The biaxial strain in the (0001) plane giving Al3GaO6 (R-3) a minimum direct gap of 5.259 eV (within 0.040 eV) is sought. Each run uses LDA in SIESTA 5.4.2. Runs are available only at -1, 0, +1 and +2 %.

The first calculation, at 0 %, gives 5.024 eV. To see which way to go from a value that is too low, run at +1 %. It gives 4.727 eV. Estimate by straight line: -0.8 %. Next run at -1 %: 5.238 eV. This is within the tolerance around the target of 5.259 eV, so the search ends here after three runs.